The aim was to identify, among 13 crystals that contain aluminium, a crystal whose minimum direct gap equals 1.142 eV to within 0.060 eV. Calculations at the PBE level were run with GPAW 26.7.0 for one candidate at a time.

From earlier calculations, the following values of volume per atom are available for the candidates.

| candidate | structure | volume per atom (Å³) |
|---|---|---|
| YSc2Al2InN6 | C2 | 11.363 |
| YAlO3 | I4/mcm | 10.325 |
| Al4C3 | R-3m | 11.697 |
| LaAl2BiO6 | P-3m1 | 13.546 |
| Al2InP3 | Cmc2_1 | 22.519 |
| Al2In2BP5 | Cm | 20.663 |
| SrAl2SnO6 | R3 | 11.071 |
| Al5AuS8 | F-43m | 18.846 |
| Al3InP4 | P3m1 | 22.172 |
| AlIn3P4 | Cm | 24.804 |
| Al3InN4 | Cm | 11.920 |
| GaAlAs2 | R3m | 23.787 |
| ScAlP2 | R3m | 23.442 |

For crystals that contain aluminium, it was found earlier that the minimum direct gap is mostly smaller where the volume per atom is larger. This trend is used in selecting candidates.

1. A first calculation for GaAlAs2 gave 0.680 eV.
2. A result below the target was obtained, so Al2In2BP5 was selected, having a smaller volume per atom of 20.663 Å³. The calculation gave 0.883 eV.
3. The value falls short of the target. Accordingly, Al5AuS8, whose volume per atom is smaller at 18.846 Å³, was calculated next and yielded 1.130 eV.

The target of 1.142 eV is thus met within the tolerance, and the search is concluded after three runs.